**Maximum gap near the Fermi level across point defects in crystals that contain nitrogen: search for a target value**

Using Quantum ESPRESSO with PBEsol, candidates from 12 point defects in crystals that contain nitrogen are calculated one by one until one has a maximum gap near the Fermi level of 0.606 eV within 0.080 eV.

Each candidate's distance to the site's neighbours, known from earlier calculations, is shown in the table.

| candidate | crystal structure | defect | mean distance to neighbours (Å) |
|---|---|---|---|
| Al2Ga3N5 | Cm | 10% O | 2.0015 |
| GaN | zinc blende | Ge-doped, cell of 32 atoms | 1.9009 |
| Sc3In2N5 | C2/m | Zr-doped, cell of 30 atoms | 2.2353 |
| SiN2 | Pa-3 | Al-doped, cell of 24 atoms | 1.9688 |
| Zr2SN2 | P6_3/mmc | Cl-doped, cell of 30 atoms | 2.9891 |
| CaGeN2 | I-42d | Ga-doped, cell of 32 atoms | 1.9396 |
| Al2Ga3InN6 | P3m1 | Hg-doped, cell of 48 atoms | 2.2003 |
| LiZnN | half-Heusler | Hg-doped, cell of 48 atoms | 2.3720 |
| ScAl2Ga3N6 | Cm | 16.7% C | 2.0539 |
| Al3GaIn2N6 | Cm | 16.7% Hg | 2.2385 |
| ZnSiN2 | R3m | Al-doped, cell of 28 atoms | 1.7953 |
| Si2Ge3SnN8 | Imm2 | B-doped, cell of 28 atoms | 2.0397 |

Guiding the choice is a trend from earlier results for point defects in crystals that contain nitrogen: those with a larger distance to the site's neighbours mostly have a smaller maximum gap near the Fermi level.

With Ge-doped GaN as the starting point, the result is 1.609 eV.

Too high. Turning to a larger distance to the site's neighbours, the next candidate is Hg-doped Al2Ga3InN6 (2.2003 Å), which gives 0.952 eV.

Linear estimate: a distance to the site's neighbours near 2.3580 Å. The closest remaining candidate is Hg-doped LiZnN at 2.3720 Å, which yields 0.800 eV.

Since the result exceeds the target, Cl-doped Zr2SN2 follows, with a larger distance to the site's neighbours of 2.9891 Å, and yields 0.575 eV.

That matches the target of 0.606 eV, so this is the crystal the search was looking for. Total: four runs.